This search runs through 10 crystals that contain silver one at a time, calculating the bulk modulus with PET-OMAD-S in UPET, until one gives 57.6 GPa within 3.0 GPa.

Previous calculations provide the following formation energy for the candidates.

```
candidate,structure,formation energy (eV/atom)
V3Ag,Cu3Au type,0.3562
LiMgAgSn,F-43m,-0.2921
Ag3Bi,Cu3Au type,0.0643
AgTeSe2,I4/mmm,-0.0190
HfCuAgHgS4,I-4,-0.6140
Cs2InAgCl6,Fm-3m,-1.4377
Ag3Pd,Cu3Au type,-0.0409
AlAgS2,I-42d,-0.7601
Ga2CuAgSe4,P1,-0.3777
La3ZnAg2,P-3m1,-0.3419
```

For crystals that contain silver, earlier results link a higher formation energy to a higher bulk modulus in most cases. Candidates are chosen with this in mind.

For Ag3Bi, the first candidate, the bulk modulus is 82.2 GPa. Since the value is above the target, the search moves to a lower formation energy. LiMgAgSn, at −0.2921 eV/atom, yields 55.8 GPa. The crystal meets the criterion, so no further candidate is needed. Total: two runs.